For TiN (P6_3/mmc), the strain along [11-20] under uniaxial stress giving a uniaxial stress of 3.096 GPa, within 0.400 GPa, was sought. The runs used CHGNet 0.3.0 in the chgnet package. Runs were available for -2, -1, +1 and +2 %, and only for these.

Starting at +2 %, the calculation returned 4.088 GPa. The value so far was too high. Because more stretching needs more tensile stress, the next run used -1 %, which gave -1.968 GPa.

At +1 %, between -1 % and +2 %, where the target had been bracketed, the result was 1.886 GPa. Neither +1 % nor +2 % gave a result within the tolerance, although the target of 3.096 GPa lay between their results and no available setting lay between them. The closest result was 4.088 GPa, for +2 %. A straight line between the two results reached the target at about +1.5 %.